This search aimed to find the biaxial strain in the (110) plane that brings the density of Ba2TiSnO6 (P4/mmm) to 6.7 g/cm³, within 0.1 g/cm³. All runs used SevenNet-0 in SevenNet 0.13.0. Runs were only possible at -3, -1.5, 0, +1.5 and +3 %.

We started at 0 %, which gave 6.4 g/cm³. Because stretching a crystal usually lowers its density and the last result was too low, the next setting followed directly: -3 %. Its run gave 6.7 g/cm³. With that, the target was met and the search was closed.